The task is to find which of 17 films that contain zinc has an electron affinity of 3.252 eV, within 0.070 eV. The electron affinity is calculated one candidate at a time with r2SCAN in GPAW 26.7.0.

Earlier calculations give the band gap for every candidate, listed here:

| candidate | crystal structure | film | band gap (eV) |
|---|---|---|---|
| ZnCdTeSe(11-20) | R3m | 6.4 Å | 1.9 |
| Zn3TeSeS(100) | Imm2 | 8.1 Å | 2.0 |
| ZnCu2GeSe2S2(110) | Pmn2_1 | 10.0 Å | 1.3 |
| Zn4SeS3(11-20) | P3m1 | 5.7 Å | 3.1 |
| Zn2BeS3(11-20) | P3m1 | 7.3 Å | 3.6 |
| Mg4ZnO5(100) | C2/m | 8.6 Å | 0.5 |
| ZnCdSe2(11-20) | R3m | 4.1 Å | 2.5 |
| ZnGa2S4(101) | I-42m | 9.3 Å | 2.5 |
| MgZn2Te3(11-20) | P3m1 | 4.4 Å | 3.0 |
| Zn2BeSe2S(11-20) | P3m1 | 5.7 Å | 2.6 |
| Zn2CdO3(110) | Cmc2_1 | 10.1 Å | 1.1 |
| ZnCd2Te2Se(010) | Imm2 | 6.6 Å | 1.5 |
| Zn2TeS(11-20) | R3m | 8.1 Å | 2.3 |
| ZnSiAsP(010) | Cc | 11.6 Å | 1.0 |
| MgZnTe2(11-20) | R3m | 8.8 Å | 2.6 |
| ZnSe(110) | zinc blende | 6.0 Å | 2.5 |
| ZnHgSeS(11-20) | P3m1 | 8.1 Å | 1.8 |

The choice is guided by earlier results for films that contain zinc: in those, a larger band gap mostly came with a smaller electron affinity. For the first run I took ZnCd2Te2Se(010), and the result is 3.886 eV. Too high, so the next choice is a crystal whose band gap is larger. That is ZnCdSe2(11-20), at 2.5 eV, and it comes out at 3.529 eV. Drawing a straight line through the last two points, the target should lie near a band gap of 3.3 eV. The closest remaining candidate is Zn4SeS3(11-20) at 3.1 eV, which gives 3.225 eV. This crystal is the answer, since its result is within the tolerance of the target.